For SiO2 (P6_322), we search for the biaxial strain in the (0001) plane that brings the density to 2.17 g/cm³, accepting any result within 0.01 g/cm³. All runs use SevenNet-0+D3(BJ) in SevenNet. Runs are available at -1.2, 0, +1.2 and +2.4 % and at no other settings.

We begin at 0 % and obtain 2.12 g/cm³. The value obtained so far is too low. Since stretching a crystal usually lowers its density, the next run uses -1.2 %, which gives 2.17 g/cm³. So -1.2 % is the setting we were looking for. It gives 2.17 g/cm³, close enough to 2.17 g/cm³.